Finding a crystal with a set effective electron mass among crystals of three elements

We are looking among 11 crystals of three elements for one with an effective electron mass of 0.67 mₑ, to within 0.02 mₑ. Each candidate is calculated separately with SCAN in VASP 6.6.1. The atomic positions and cell shapes used here were obtained earlier with PBEsol. The following table collects the band gap of the candidates from earlier calculations.

```
candidate	band gap (eV)
ZrHf3S8 (Amm2)	0.972
KMoS2 (P-1)	1.035
MgGeN2 (P3m1)	0.446
ZrGeO4 (P-4m2)	1.499
Zr3Sn3N8 (R-3m)	0.419
AlBN2 (Pmc2_1)	4.557
Y2ZrO5 (C2/c)	4.833
Mg2SiO4 (P-3m1)	5.467
Mg3Zn2O5 (R-3m)	3.031
Al2CS (P3m1)	2.006
Sc3Al2N5 (R-3m)	0.856
```

Among crystals of three elements, a larger band gap mostly goes with a larger effective electron mass, according to earlier results. This tells us where to look first. We begin with Y2ZrO5 and obtain 2.33 mₑ. Too high. The next candidate is Zr3Sn3N8, with a smaller band gap of 0.419 eV, and it gives 0.17 mₑ. The linear estimate says a band gap of about 1.441 eV. We pick ZrGeO4, whose band gap of 1.499 eV is the closest available, and obtain 0.28 mₑ. Below target, so we go to Mg3Zn2O5, whose band gap is larger at 3.031 eV. Result: 0.35 mₑ. To bring the value up we choose a larger band gap: AlBN2 has 4.557 eV and gives 0.68 mₑ. That is within the tolerance, so this is the crystal we were looking for.